Choosing the pressure for a target minimum direct gap in ZrHfS4 (P-3m1)

The task is to find the pressure at which the minimum direct gap of ZrHfS4 (P-3m1) reaches 3.041 eV, within 0.020 eV. We answer this with PBE0@PBE calculations in GPAW. Before running these calculations, we relaxed all structures with PBE+D3(BJ). You can pick from 0, 1, 2 and 4 GPa, and no other settings are possible for the runs.

The first run, at 0 GPa, gives 3.256 eV.

The first run used the setting at one end of the range, and its result was already too high. That leaves only the settings on one side, so the next run uses 2 GPa, which gives 3.050 eV.

This value is close enough to the target, and we stop after two runs.